# Finding the biaxial strain in the (0001) plane that gives ZrVS4 (P-6m2) the wanted maximum atomic spin moment

Using HSE03 in the unnamed code, I search for the biaxial strain in the (0001) plane at which the maximum atomic spin moment of ZrVS4 (P-6m2) equals 1.198 μB, within 0.005 μB. The geometries were fixed in advance by a relaxation with PBE+D3(BJ), and these calculations used them as they were. The settings at which I am able to carry out runs are -1, -0.5, 0, +0.5 and +1 %.

The first run, at +1 %, gives 1.222 μB.

Since I began at an extreme setting and the value was too high, every remaining candidate lies on one side of it. I therefore move to +0.5 % and obtain 1.200 μB. The result is close enough to the target, so I end the search after two runs.